# Screening crystals that contain titanium by minimum direct gap

Out of 17 crystals that contain titanium, we look for one with a minimum direct gap of 2.39 eV, within 0.06 eV, and compute the minimum direct gap one candidate at a time with WC in SIESTA 5.4.2.

The table below collects the formation energy of each candidate, as earlier calculations give it.

| candidate | structure | formation energy (eV/atom) |
|---|---|---|
| Ba2TiPbO6 | Fm-3m | −2.67 |
| Ba2ZrTiO6 | P4mm | −3.45 |
| BaSrTi2O6 | Amm2 | −3.37 |
| NaTi2BiO6 | P4/mmm | −2.57 |
| BaSrZrTiO6 | Pmmm | −3.44 |
| ZrTiPb2O6 | P4/mmm | −2.53 |
| Sr2HfTiO6 | Amm2 | −3.49 |
| HfTi3O8 | C222 | −3.32 |
| ZrHf2TiO8 | I-42m | −3.53 |
| HfTi2SnO8 | Imm2 | −2.90 |
| Ba3ZrTi2O9 | Cmmm | −3.50 |
| TiSnPb2O6 | R3m | −1.95 |
| Ba4TiSnO8 | C2/m | −2.97 |
| Hf2TiSnO8 | I-42m | −2.97 |
| TiSnPb2O6 | P4/mmm | −1.93 |
| SrTiO3 | R-3c | −3.38 |
| Zr2HfTiS8 | P-42m | −1.51 |

Earlier results for crystals that contain titanium show that those with a higher formation energy mostly have a smaller minimum direct gap. We use that to pick which candidate to try.

1. We try ZrTiPb2O6 first and find 1.65 eV.
2. That lands too low. We choose HfTi3O8, which has a lower formation energy of −3.32 eV/atom, and get 2.22 eV.
3. The result is below the target, so we go for a lower formation energy. With Sr2HfTiO6, at −3.49 eV/atom, we get 2.87 eV.
4. A straight line through the last two results aims at a formation energy near −3.36 eV/atom. So we run BaSrTi2O6, whose formation energy of −3.37 eV/atom is the closest left, and get 1.95 eV.
5. Too low. We move to a lower formation energy and take Ba2ZrTiO6, whose formation energy is −3.45 eV/atom. It gives 2.38 eV.

So this is the crystal we are looking for, and we stop after five runs.